# The minimum optical phonon frequency of HfB2 (P6/mmm) as a function of strain along [0001] under uniaxial stress, and where it meets the target

The aim here is a minimum optical phonon frequency of 353 cm⁻¹ for HfB2 (P6/mmm), accurate to 1 cm⁻¹, and the setting to vary is the strain along [0001] under uniaxial stress. All runs use MACE-MPA-0 in MACE 0.3.16. The calculations are limited to a fixed set of settings, namely -1.6, -0.8, 0, +0.8 and +1.6 %, and no values in between are available.

The first run, at 0 %, gives 364 cm⁻¹. The result lies above the target, and one run alone does not tell us the direction. At -0.8 % we get 370 cm⁻¹. The straight line through the two most recent results crosses the target close to +1.47 %. So we run at +1.6 %, the nearest setting, and get 353 cm⁻¹. With this the target of 353 cm⁻¹ is reached within the tolerance, and the search ends after three runs.